## The biaxial strain in the (0001) plane at which RbAu3Se2 (P-3m1) reaches the target density

For RbAu3Se2 (P-3m1), the density is to be brought to 8.20 g/cm³, within 0.01 g/cm³, by varying the biaxial strain in the (0001) plane. Calculations with PBEsol in VASP 6.6.1 supply the values. Results can be obtained at 0, +1.2, +2.4 and +3.6 %, but not at intermediate settings.

Starting at 0 %, the calculation returns 8.24 g/cm³. So far the result is too high. It is known that stretching a crystal usually lowers its density. The search therefore moves to +1.2 %, which gives 8.20 g/cm³. This meets the tolerance. The search is complete.